### Selection from crystals that contain tungsten by density

To identify which of 11 crystals that contain tungsten reaches a density of 9.943 g/cm³ within 0.300 g/cm³, the density is calculated candidate by candidate with WC as implemented in GPAW. The following table gives the mean atomic mass of every candidate, which is known in advance.

\begin{tabular}{lrr}
\hline
candidate & structure & mean atomic mass (u) \\
\hline
HfWC2 & P-6m2 & 97 \\
WO3 & P4/nmm & 58 \\
WMo & Cmmm & 140 \\
WMoSi2Ge2 & Cmmm & 80 \\
W3MoO12 & I4mm & 52 \\
TaWSi2Ge2 & Cmmm & 94 \\
NbW & Cmmm & 138 \\
HfWSi & P3m1 & 130 \\
WSe3 & ReO3 type & 105 \\
GaPt2W & Heusler & 161 \\
TaWMo2As4 & P-6m2 & 107 \\
\hline
\end{tabular}

For crystals that contain tungsten, it is known from earlier results that the density is mostly higher where the mean atomic mass is higher. This relation served as a guide in the search. For WSe3, the first crystal calculated, the density comes out as 5.947 g/cm³. The value is too low, and WMo, having a higher mean atomic mass of 140 u, is therefore examined. It gives 14.890 g/cm³. A straight line through the last two results places the target at a mean atomic mass of about 121 u. Of the remaining candidates, HfWSi comes nearest (130 u) and gives 12.324 g/cm³. The value is too high, and TaWMo2As4, having a lower mean atomic mass of 107 u, is therefore examined. It gives 8.755 g/cm³. After four runs, the search was concluded without a match. A mean atomic mass between 107 u and 130 u is indicated for the sought crystal by the guiding rule and the data collected, but no untried candidate lies within that range. The nearest result was that of TaWMo2As4, 8.755 g/cm³.